Adjusting the Drude plasma energy of TiN (rock salt) by strain along [001] under uniaxial stress

At which strain along [001] under uniaxial stress does TiN (rock salt) have a Drude plasma energy of 7.853 eV, within 0.010 eV? Calculations with PBEsol in the unnamed plane-wave code provide the answer. Runs exist for 0, +1.2, +2.4 and +3.6 % and for no other settings, so the question has to be answered on this grid.

The search begins at +2.4 %, where the value is 7.824 eV.

Too low, then. To learn which way to go, a second run is made at +3.6 %, and it gives 7.775 eV.

A linear estimate based on the last two runs places the target at roughly +1.7 %. At +1.2 %, the closest setting we can use, the result is 7.878 eV.

At this point the target of 7.853 eV is bracketed by the neighbouring settings +1.2 % and +2.4 %, yet both results still miss the tolerance. The closest result belongs to +1.2 %, namely 7.878 eV. If we join the two results by a straight line, it crosses the target at about +1.8 %.